### Matching a set electronic permittivity: survey of crystals of three elements

Which of 11 crystals of three elements has an electronic permittivity of 3.292, within 0.200? Candidates are calculated one by one, using r2SCAN in the unnamed code. Relaxed structures from PBEsol served as the starting point for these calculations. Earlier calculations give the following values of band gap for the candidates.

| candidate | structure | band gap (eV) |
|---|---|---|
| Ga6PN5 | P31m | 1.77 |
| Pb2ClF3 | R3m | 4.38 |
| Ca2ClF3 | R3m | 6.71 |
| GaAlN2 | R3m | 3.20 |
| AgGaS2 | I-42d | 1.51 |
| AlB2N3 | P3m1 | 4.20 |
| SrTiO3 | I4/mcm | 2.37 |
| GaInS3 | R-3 | 1.11 |
| B3P2N | Cmc2_1 | 1.89 |
| ScInN2 | R-3m | 2.31 |
| NaAgCl2 | Pmmn | 2.82 |

Among crystals of three elements, a larger band gap has generally gone with a lower electronic permittivity in earlier results, and the search is steered accordingly. First candidate: Ga6PN5, giving an electronic permittivity of 6.390. Since the value is too high, the search moves to a larger band gap and takes AlB2N3 (4.20 eV), which yields 4.639. From the last two results, a linear estimate puts the target at a band gap of roughly 6.07 eV. Among those left, Ca2ClF3 is nearest with 6.71 eV. It yielded 2.396. This is below the target, so a crystal with a smaller band gap was chosen next: Pb2ClF3, whose band gap is 4.38 eV. It gives 3.423. That identifies the crystal sought. The search is complete after four runs.